The aim here is to find the share of Al replaced by Ga that gives Al2O3 (R-3c) a density of 5.746 g/cm³ within 0.100 g/cm³. All calculations were done with WC in SIESTA. Only 0, 25, 50, 75 and 100 % can be used as settings.

A first run at 50 % results in 5.218 g/cm³.

This is below the target, and a single run does not show which way to go, so I made a second run at 0 %. It gives 3.925 g/cm³.

A linear estimate from the last two points gives about 70 %, so I chose the nearest available setting, 75 %. This yields 5.773 g/cm³.

This is within the tolerance of the target, so I stopped the search here.